# Finding the thickness of a film with (0001) faces that gives SiO2 (P3_121) a target band gap

This search asks at which thickness of a film with (0001) faces the band gap of SiO2 (P3_121) reaches 3.688 eV, within 0.008 eV. PBEsol calculations in GPAW answer it. Before these calculations, we relax all crystal structures with PBE. Runs exist only at the following settings: 7.4, 9.2, 11 and 12.9 Å.

Starting at 9.2 Å, the calculation gives 3.611 eV.

Since the value is too low and one run gives no direction, the next run goes to 11 Å. It returns 3.657 eV.

The direction is right but the step is too small. A run further on, at 12.9 Å, gives 3.684 eV.

This value falls within the tolerance of the target, so the search ends here after three runs.